**A search of crystals of space group Cm for a given effective hole mass**

Which of the 12 crystals of space group Cm has an effective hole mass of 0.288 mₑ? A result within 0.020 mₑ is accepted, and the effective hole mass is obtained for each candidate separately from LDA calculations in CP2K 2026.2. The table below lists the minimum direct gap of the candidates, taken from earlier calculations.

| candidate | minimum direct gap (eV) |
|---|---|
| YAl2Ga2InSb6 | 0.4 |
| Al4Se3S | 1.4 |
| Mo3Se2S4 | 1.3 |
| In4Se3S | 0.3 |
| Cd4Pb4SeS7 | 1.5 |
| B4SbAsP2 | 1.1 |
| AlGa2In2As5 | 0.3 |
| Ga4Se3S | 0.9 |
| Sc2GaInS6 | 1.5 |
| Ga2InP3 | 1.0 |
| Al2GaInP4 | 1.7 |
| Sn4SeS7 | 1.0 |

For crystals of space group Cm, earlier results indicate that the effective hole mass is mostly larger where the minimum direct gap is larger. This trend is used in choosing the next candidate. For Sc2GaInS6, taken first, the effective hole mass comes out as 0.611 mₑ. As the result is too high, Ga4Se3S is taken next, its minimum direct gap of 0.9 eV being smaller. The calculation gives 0.241 mₑ. Since the result falls short of the target, the next candidate should have a larger minimum direct gap. Ga2InP3 is chosen (1.0 eV), and 0.220 mₑ is obtained. The rule of thumb is not followed by Ga2InP3, whose result lies further from the target. Factors other than the minimum direct gap must therefore play a part, and the search is continued. A value below the target calls for a crystal with a larger minimum direct gap. The choice falls on B4SbAsP2 (1.1 eV), which yields 0.268 mₑ. The search is concluded here, as this crystal gives the required value.